The search is among 11 crystals that contain molybdenum. The target is a volume per atom of 13.8 Å³, within 0.2 Å³. Calculations are made singly, with PBEsol in GPAW 26.7.0.

The mean atomic mass of each candidate is available beforehand. It is shown here.

| candidate | mean atomic mass (u) |
|---|---|
| TaWMo2P4 (Amm2) | 85.1 |
| TiAl2Mo (Amm2) | 49.4 |
| WMo7 (P2/m) | 106.9 |
| Co3Mo (P-6m2) | 68.2 |
| ZnMoO3 (R-3) | 41.9 |
| NbCoRuMo (Pmmm) | 87.2 |
| NbMo (CsCl type) | 94.4 |
| NbWMo2 (Imm2) | 117.2 |
| W2MoSi4Ge2 (Fmm2) | 80.1 |
| W3Mo (R-3m) | 161.9 |
| Co6WMo (P4/mmm) | 79.2 |

The choice is guided by earlier results for crystals that contain molybdenum. In these, a higher mean atomic mass mostly went with a larger volume per atom.

A first calculation is made for ZnMoO3. It gives 10.5 Å³. The value is too low. The next candidate, NbMo, has a higher mean atomic mass (94.4 u). For it, 16.3 Å³ is obtained. The target is placed at a mean atomic mass of about 71.8 u by a straight line. The nearest candidate left is Co3Mo, with 68.2 u. It gives 11.8 Å³. A linear estimate points to a mean atomic mass of about 79.8 u. Among the remaining crystals, W2MoSi4Ge2 is closest (80.1 u). For it, 13.9 Å³ is found. The crystal sought has therefore been found.